The strain along [110] under uniaxial stress at which the density of ScRu (CsCl type) attains 7.58 g/cm³, to within 0.01 g/cm³, is to be determined. For this purpose, calculations are carried out with PBEsol using VASP. The settings open to calculation are restricted to -3, -1.5, 0, +1.5 and +3 %.

A value of 7.62 g/cm³ results from the first run, at 0 %. Because the current result is too high and stretching a crystal usually lowers its density, the search proceeds to +1.5 %. The value found there is 7.58 g/cm³. With this result the target of 7.58 g/cm³ is reached within the tolerance, and the search is ended.